Tuning the in-plane stress of Hf2Be2AlSb (P-6m2) by biaxial strain in the (0001) plane

The question is at which biaxial strain in the (0001) plane the in-plane stress of Hf2Be2AlSb (P-6m2) reaches 1.7 GPa, to within 0.4 GPa. We answer it by calculation with LDA in GPAW. We should keep in mind that runs can only be made at the following settings: -1.6, -0.8, +0.8 and +1.6 %.

A first run at +1.6 % yields 3.6 GPa. The value so far is too high. Since more stretching needs more tensile stress, the next setting should lie on the side this indicates, and so we take +0.8 %, which gives 1.9 GPa. The result is close enough to the target of 1.7 GPa, and no further runs are needed.